**Finding the share of Si replaced by Ge that gives Si (diamond) a chosen bulk modulus**

The question is which share of Si replaced by Ge brings the bulk modulus of Si (diamond) to 83 GPa, within 1 GPa. Calculations with revPBE in GPAW answer it. Runs are possible only at 0, 25, 50, 87.5 and 100 %.

Run one is at 87.5 %. It gives 57 GPa. Too low. A probe at 25 % is needed to find the direction. It yields 79 GPa. The last step helped but fell short. At 0 %, further along, the result is 86 GPa. No setting meets the target. The neighbouring settings 0 % and 25 % bracket 83 GPa. Neither result is within the tolerance. The closer one is 0 %, at 86 GPa. A straight line between the two reaches 83 GPa at about 11 %.